# Search over biaxial strain in the (10-10) plane for a target band gap in AlBAsN (R3m)

For AlBAsN (R3m), we vary the biaxial strain in the (10-10) plane until the band gap matches 0.45 eV within 0.01 eV. All runs use r2SCAN in GPAW. The available settings are limited to 0, +0.8, +1.6 and +2.4 %.

At +0.8 %, the first calculation yields 0.52 eV. This is too high, and a single run does not show which way to go, so we add a run at +2.4 %. It gives 0.39 eV. The last two runs define a straight line that meets the target at about +1.66 %. We therefore calculate at +1.6 %, the nearest option, which gives 0.45 eV. The search therefore ends after three runs, since the result falls within the tolerance.